Which of 12 films with (11-20) faces has an ionisation energy of 4.620 eV, within 0.070 eV? To answer this, PBEsol calculations are run in VASP on one candidate after another. Earlier calculations provide the mean nearest-neighbour distance of each candidate, and the table below summarises them.

| candidate | crystal structure | film | mean nearest-neighbour distance (Å) |
|---|---|---|---|
| Al5SbAs4(11-20) | R3m | 8.2 Å | 2.464 |
| ZnS(11-20) | R3m | 5.7 Å | 2.263 |
| Ga2In2SbAs3(11-20) | R3m | 6.4 Å | 2.538 |
| Pb2SeS(11-20) | P3m1 | 7.6 Å | 2.727 |
| Ga2InSb2As(11-20) | P3m1 | 4.3 Å | 2.549 |
| Pb5TeSe2S2(11-20) | R-3m | 8.6 Å | 2.811 |
| BaTiNi2Sb2(11-20) | R3m | 4.3 Å | 2.437 |
| AlGa2InSb4(11-20) | P3m1 | 4.4 Å | 2.632 |
| Ga3SbP2(11-20) | P3m1 | 6.0 Å | 2.393 |
| ZnHgSe2(11-20) | P3m1 | 4.1 Å | 2.421 |
| KBrF6(11-20) | R-3 | 7.6 Å | 1.985 |
| Bi2TeSe(11-20) | R-3m | 4.7 Å | 2.744 |

Earlier results suggest a useful rule for films with (11-20) faces: where the mean nearest-neighbour distance is larger, the ionisation energy is mostly lower. The search followed this rule in choosing candidates. Starting with Al5SbAs4(11-20), the calculated ionisation energy is 5.190 eV. This is too high, so a crystal with a larger mean nearest-neighbour distance is tried next: Ga2In2SbAs3(11-20), whose mean nearest-neighbour distance is 2.538 Å. It gives 4.884 eV. The last two results define a straight line that reaches the target at a mean nearest-neighbour distance of about 2.602 Å. Of the candidates not yet calculated, AlGa2InSb4(11-20) (2.632 Å) is closest, and its result is 5.165 eV. For AlGa2InSb4(11-20), the value moved away from the target rather than towards it. The mean nearest-neighbour distance therefore does not determine the outcome on its own, and the search goes on. Since the result lies above the target, the next candidate should have a larger mean nearest-neighbour distance. This is Pb2SeS(11-20), with 2.727 Å, and its calculation gives 4.640 eV. This crystal therefore meets the target of 4.620 eV, and no further candidates need to be examined.